# Share of Al replaced by Ga and the density of AlP (zinc blende): locating a target value

Find the share of Al replaced by Ga for which the density of AlP (zinc blende) equals 2.8 g/cm³, within 0.1 g/cm³. The calculations use MS2 and run in GPAW. Calculations are available only at 0, 25, 50, 75 and 100 %.

First, a run at 0 %. This gives 2.3 g/cm³.

Since the first run sits at the end of the range and gives a value that is too low, only one direction is open. We try 50 %. This gives 3.2 g/cm³.

A linear estimate from the last two runs gives about 28 %. The nearest available setting is 25 %. There we get 2.8 g/cm³.

This meets the target of 2.8 g/cm³ within the tolerance. The search took three runs.